**The pressure required for a chosen density in Sr2Ti2Se3O3 (Cmmm)**

We wish to determine the pressure for which Sr2Ti2Se3O3 (Cmmm) has a density of 5.18 g/cm³, allowing a tolerance of 0.01 g/cm³. Each trial is a calculation with PET-MAD-S 1.6, carried out in UPET 0.3.1. Only the settings 0, 1.5, 3, 4.5 and 6 GPa may be used for runs. Intermediate values are not accessible.

A first calculation at 0 GPa gives a value of 5.03 g/cm³. Because pressure raises the density, a result that is too low tells us on which side of the current setting to look. The next run uses 1.5 GPa and yields 5.10 g/cm³. A straight line through the last two runs reaches the target at about 3.2 GPa. The nearest available setting is 3 GPa, which gives 5.18 g/cm³. The result is within the tolerance, so the target of 5.18 g/cm³ is met and no further runs are needed.